### Selecting among films with (11-20) faces that contain sulfur by ionisation energy

Which of 10 films with (11-20) faces that contain sulfur reaches an ionisation energy of 4.93 eV, within 0.05 eV? Candidates are calculated one after another with PBEsol in VASP. The candidates and their band gaps, from earlier calculations:

| candidate | crystal structure | film | band gap (eV) |
|---|---|---|---|
| PbS(11-20) | P6_3mc | 6.2 Å | 0.917 |
| SnPbSeS(11-20) | R3m | 6.3 Å | 0.298 |
| MgZnHgS3(11-20) | P3m1 | 6.0 Å | 1.965 |
| Mg2ZnS3(11-20) | P-3m1 | 3.6 Å | 1.963 |
| Zn2Cd2SeS3(11-20) | R3m | 4.0 Å | 2.276 |
| Y6Sc3Al3S4O14(11-20) | – | 8 Å, S at the surface | 3.099 |
| La2SO2(11-20) | P-3m1 | 4.0 Å | 2.844 |
| Li2In2S3O(11-20) | – | 8 Å, O at the surface | 2.413 |
| Cd5Te4S(11-20) | R3m | 4.5 Å | 2.000 |
| ZnSiCS(11-20) | R3m | 6.6 Å | 1.117 |

For films with (11-20) faces that contain sulfur, earlier results link a larger band gap to a higher ionisation energy in most cases. This trend guides which candidate comes next.

Candidate one, Zn2Cd2SeS3(11-20), yields 5.95 eV. ZnSiCS(11-20) follows, chosen for its smaller band gap of 1.117 eV. Result: 5.01 eV. The last two results, joined by a straight line, point to a band gap of about 1.018 eV. Next is PbS(11-20) (0.917 eV): 4.96 eV. That meets the target within the tolerance. This crystal is the one sought, and the search ends here.